The question was at which share of Co replaced by Ni the density of states near the Fermi level of Nb3Co8 (C2/m) reached 0.965 states/eV per atom, within 0.030 states/eV per atom. I answered it with calculations using PBEsol in SIESTA. The crystal structures had been relaxed with PBE before these calculations. The calculations could only be run at 0, 37.5, 62.5, 87.5 and 100 %.

The first run, at 0 %, gave 1.202 states/eV per atom. The result from the first run, made at an end setting, was too high. Because no setting existed past that end, the search could only continue in one direction, and 62.5 % gave 0.982 states/eV per atom. Since that was close enough to 0.965 states/eV per atom, no further runs were needed.